HgS (P3_221): vary share of Hg replaced by Zn until the density is 6.9 g/cm³ (tolerance 0.2 g/cm³). Calculated with rVV10 using the unnamed plane-wave code. Runs are available only at 0, 33.3, 66.7, 83.3 and 100 %.

The first calculation, at 0 %, gives 7.7 g/cm³.

Result of the first run is above the target. That run already sat at the limit of the range, so the search can only move one way. 66.7 % gives 5.8 g/cm³.

A line through the last two results gives about 28 %. Nearest setting is 33.3 %, result 6.8 g/cm³.

This is within the tolerance around the target of 6.9 g/cm³, so the search ends here after three runs.